Looking through crystals of space group P4/mmm for the right transverse speed of sound

We have 8 crystals of space group P4/mmm and want one whose transverse speed of sound is 3.510 km/s, give or take 0.100 km/s. The transverse speed of sound is calculated with SIESTA 5.4.2 at the PBEsol level, one crystal at a time.

The table below lists the mean nearest-neighbour distance of each candidate, taken from earlier calculations.

```
candidate	mean nearest-neighbour distance (Å)
NiCu	2.461
ZrHfN2	2.268
Pb2TeS	3.119
Ge2TeSe	2.904
CuAg	2.691
Sc3InN4	2.225
AuPt	2.810
ZrTiN2	2.202
```

Earlier results for crystals of space group P4/mmm show that those with a larger mean nearest-neighbour distance mostly have a lower transverse speed of sound. We use this to guide our choice. The search starts with AuPt, for which we obtain 1.413 km/s. Since the value is too low, we look for a smaller mean nearest-neighbour distance. ZrHfN2 has 2.268 Å, and its result is 3.967 km/s. A straight line through the last two results puts the target at a mean nearest-neighbour distance of about 2.365 Å. Of the crystals left, NiCu comes nearest, with 2.461 Å, and it gives 2.945 km/s. It is worth pausing to see why we stop here. The guiding rule, together with what we have calculated, tells us that mean nearest-neighbour distance ought to lie between 2.268 Å and 2.461 Å. When we check the remaining candidates, none of them does. The best result we obtained was for ZrHfN2, at 3.967 km/s, after three runs in all.